This search asks which biaxial strain in the (11-20) plane gives YScInN3 (P3m1) a volume per atom of 12.66 Å³, to within 0.02 Å³. Each step is a MACE-MPA-0 calculation in MACE. Only the settings -2.4, -1.6, -0.8 and 0 % are available for calculation.

At 0 %, the calculation returns 13.11 Å³. The value so far is too high. Since stretching a crystal usually gives it more volume, the next run moves to -1.6 %, which gives 12.81 Å³.

A linear estimate from the last two results points to about -2.40 %. We run the closest setting, -2.4 %, and get 12.67 Å³. The value falls inside the tolerance around the target, which ends the search after three runs.